Search for a target elastic constant C33 among crystals that contain chlorine

Among 14 crystals that contain chlorine, one is sought whose elastic constant C33 equals 83 GPa within 2 GPa. Each candidate is calculated in turn with MACE-MPA-0 in MACE 0.3.16. The table below lists the mean nearest-neighbour distance of each candidate, taken from earlier calculations.

```
candidate     structure  mean nearest-neighbour distance (Å)
CsBaI2Cl         P4/mmm                                3.490
Rb6IClO2         P4/mmm                                3.001
ZnSiCl6             R-3                                2.284
CsBa2AsCl2        P-6m2                                3.376
NaAuCl2            P3m1                                2.593
LiGaNiCl6         P-31c                                2.425
K3I2Cl            P-3m1                                3.412
InAgAsCl            R3m                                2.613
LiInTl2Cl6        P-3m1                                2.703
Cd2AsCl            R-3m                                2.848
Sn8Sb4Br3Cl        R-3m                                3.115
Tl2ICl           P4/mmm                                3.446
Y2Ni3SbCl           R3m                                2.559
Cs2Sr2Br3Cl3      P-4m2                                3.154
```

Earlier results for crystals that contain chlorine indicate that the mean nearest-neighbour distance and the elastic constant C33 mostly move in opposite directions. Candidates with a larger mean nearest-neighbour distance are therefore expected to have a lower elastic constant C33.

1. The first candidate is Cs2Sr2Br3Cl3, whose elastic constant C33 comes out as 45 GPa.
2. Because the last result is too low, the search moves to a crystal with a smaller mean nearest-neighbour distance, namely LiGaNiCl6 (2.425 Å). The result is 82 GPa.

This crystal meets the target of 83 GPa within the tolerance, and the search ends after two runs.